# The density of HfSi5Ge2C4 (Pmm2) as a function of biaxial strain in the (100) plane, with a search for a target value

Here I determine, with PET-MAD-S 1.6 calculations in UPET 0.3.1, the biaxial strain in the (100) plane at which HfSi5Ge2C4 (Pmm2) has a density of 5.04 g/cm³ within 0.01 g/cm³. I could only run the calculations at -1.6, -0.8, 0, +0.8 and +1.6 %.

The run at 0 % comes first and gives 5.00 g/cm³. The last result was too low. Since stretching a crystal usually lowers its density, the target lies toward -0.8 %, and that run gave 5.05 g/cm³. With this, the search is done. The result is within the tolerance, and it took two runs. Exactly 5.04 g/cm³ would correspond to about -0.640 %, interpolated between the runs.